Setting the density of Si7SnC8 (P3m1) through the strain along [11-20] under uniaxial stress

Which strain along [11-20] under uniaxial stress brings the density of Si7SnC8 (P3m1) to 3.90 g/cm³ within 0.01 g/cm³? PBE runs in VASP decide it. Settings other than -3, -1.5, 0, +1.5 and +3 % cannot be run.

Run 1, at 0 %, gives 3.82 g/cm³.

The result so far is too low, and stretching a crystal usually lowers its density. −3 % is therefore next and gives 3.90 g/cm³.

This is within tolerance, and the search ends after two runs.